### Target elastic constant C44 in crystals of space group P6_3/mmc

The question is which of 14 crystals of space group P6_3/mmc has an elastic constant C44 of 25.67 GPa, within 3.00 GPa. The elastic constant C44 is calculated with PBEsol in Quantum ESPRESSO, one candidate after the other. Earlier calculations provide the volume per atom for all candidates, as listed here.

| candidate | volume per atom (Å³) |
|---|---|
| Na3P | 23.08 |
| Na3Sb | 28.92 |
| CaMoN2 | 11.00 |
| NaAuTe | 26.14 |
| NaTaO2 | 10.83 |
| Hf2SN2 | 13.99 |
| Li3As | 15.71 |
| KTaO2 | 12.35 |
| CsNa2 | 54.08 |
| MgF2 | 13.09 |
| Li3P | 14.35 |
| NaAuSe | 22.60 |
| LiTaO2 | 9.40 |
| GaHgO2 | 13.02 |

The choice follows a trend seen in earlier results for crystals of space group P6_3/mmc. When the volume per atom is larger, the elastic constant C44 is mostly lower.

First candidate: NaAuTe. Result: 6.13 GPa.

The result is below the target. Next is NaAuSe, whose volume per atom is smaller, at 22.60 Å³. It gives 8.21 GPa.

Below the target, so we move to a smaller volume per atom. Li3As has 15.71 Å³ and gives 22.12 GPa.

By a straight line through the last two points, the target lies at a volume per atom near 13.95 Å³. We pick Hf2SN2, with 13.99 Å³. It gives 85.72 GPa.

Above the target, so we move to a larger volume per atom. Li3P has 14.35 Å³ and gives 25.54 GPa.

This is the crystal the search looked for.